We determine the pressure at which the lattice parameter b of Nb3CrN4 (Imm2) reaches 11.160 Å, within 0.005 Å, using r2SCAN calculations in the unnamed plane-wave code. Calculations are available only at 0, 3, 6 and 12 GPa.

A first run at 0 GPa returns 11.216 Å.

It is known that pressure usually shortens the lattice parameters. As the result was too high, the search moved to 3 GPa and obtained 11.189 Å.

A straight line through the last two runs reaches the target at about 6.2 GPa. The nearest available setting, 6 GPa, gives 11.163 Å.

The target of 11.160 Å is thus met within the tolerance, and the search stops here.